We want to find the isotropic strain at which the volume per atom of BeS (zinc blende) comes to 14.17 Å³, to within 0.06 Å³, and use r2SCAN calculations in the unnamed code for this purpose. The calculations can only be run at the following settings: -3, -2.5, -2, -1.5, -1, -0.5 and 0 %.

At 0 %, the starting point, the result is 14.43 Å³.

As a stretched lattice has more volume per atom, and the present value is too high, the search moves towards -1.5 %. With this setting we obtain 13.79 Å³.

Drawing a straight line through the last two results, we expect the target near -0.61 %. We run the closest available setting, -0.5 %, and obtain 14.21 Å³.

This result is close enough to the target of 14.17 Å³, and the search stops after three runs.